## On the strain along [100] under uniaxial stress required for a given uniaxial stress of PdSe (P4_2/m)

The aim is to find the strain along [100] under uniaxial stress at which the uniaxial stress of PdSe (P4_2/m) equals 0.985 GPa, within a tolerance of 0.100 GPa. The calculations use PBEsol in Quantum ESPRESSO. The set of settings at which calculations were possible is limited to -2, -1, +1 and +2 %.

The first calculation, at -1 %, gives -0.669 GPa. Given that the present result is too low, and given that more stretching needs more tensile stress, the appropriate next setting is +2 %. It gives 1.363 GPa.

A straight line through the last two results reaches the target at about +1.4 %. The nearest available setting is +1 %, which gives 0.675 GPa. No available setting meets the target. The target of 0.985 GPa lies between the results for the neighbouring settings +1 % and +2 %, yet neither result falls within the tolerance. The closer of the two is +1 %, with 0.675 GPa. Linear interpolation between them reaches the target at approximately +1.5 %.